This section follows a search for the thickness of a film with (11-20) faces that brings the minimum direct gap of MgZn2O3 (P3m1) to 1.857 eV, with a tolerance of 0.020 eV, based on PBE+D3(BJ) runs in CP2K 2026.2. Each structure entered these calculations after a prior relaxation with PBEsol. Runs are available at 4.8, 6.5, 8.1 and 9.7 Å and at no other settings, which means the setting in question can only be one of these.

The first run, at 4.8 Å, gives 1.976 eV. The first run sat at one end of the available settings, and its value came out too high. That left settings on one side only, so the search moved to 8.1 Å, which gave 1.750 eV. Since the results at 4.8 Å and 8.1 Å bracket the target, 6.5 Å, which lies between them, is tried next. It gives 1.863 eV. That is close enough to 1.857 eV to fall within the tolerance, and no further runs were needed.